Among 9 crystals that contain sulfur, I searched for a maximum zone-centre phonon frequency without LO shift of 406.30 cm⁻¹ within 7.00 cm⁻¹, running PET-OMat-S in UPET for one candidate at a time. The volume per atom of each candidate is known from earlier calculations:

```
candidate          volume per atom (Å³)
SnPb5Se2S4 (P1)                    27.7
Cr4AlS8 (F-43m)                    16.2
Cd2SeS (P3m1)                      28.0
Hg3TeS2 (I-4m2)                    30.1
Cu2AuAsS4 (P-42m)                  20.0
LaMgNi2S6 (Fm-3m)                  18.4
MgCdSnS3 (P3m1)                    21.3
Ge2As2Te3S2 (Cm)                   27.6
TeS3 (Im-3m)                       21.1
```

Earlier results for crystals that contain sulfur show that those with a larger volume per atom mostly have a lower maximum zone-centre phonon frequency without LO shift. That guides the choice here. SnPb5Se2S4 first: 211.00 cm⁻¹. Too low, so next a crystal with a smaller volume per atom: LaMgNi2S6 (18.4 Å³), which gives 394.40 cm⁻¹. A straight line through the last two results puts the target at a volume per atom of about 17.8 Å³. The closest remaining candidate is Cr4AlS8 (16.2 Å³), which gives 486.76 cm⁻¹. Nothing found. Going by the data collected and the rule the search follows, the window for volume per atom is 16.2 Å³ to 18.4 Å³, and no remaining candidate sits inside it. The nearest value came from LaMgNi2S6: 394.40 cm⁻¹.